Screening crystals that contain zinc for a target value of minimum direct gap

The question here is which of 11 crystals that contain zinc has a minimum direct gap of 3.0 eV, within 0.1 eV. The minimum direct gap is calculated with LDA in CP2K 2026.2, for one candidate at a time.

The formation energy of each candidate is already known from earlier calculations and is listed in the following table.

```
candidate	structure	formation energy (eV/atom)
Zn3HgSeS3	P3m1	-0.684
La2TiZnO6	R-3	-3.284
ZnCd5SeS5	P2	-0.681
Zn4Te3Se	Pmm2	-0.475
ZnCd3Te4	P-43m	-0.378
ZnS	wurtzite	-0.942
Zn2Cd2SeS3	P3m1	-0.705
MgZnCd2Te4	Cm	-0.479
CdZnS2	P-6m2	-0.585
TiZnO3	Imma	-2.630
MgZnI2Br2	Pmm2	-1.250
```

Earlier results for crystals that contain zinc show that those with a higher formation energy mostly have a smaller minimum direct gap. This guides the choice among the candidates.

The search starts with TiZnO3, and the result is 1.9 eV.

To raise the result, a crystal with a lower formation energy is chosen, namely La2TiZnO6 at -3.284 eV/atom, and it yields 3.0 eV.

The calculation for La2TiZnO6 gives 3.0 eV, which meets the target, so La2TiZnO6 is the crystal sought.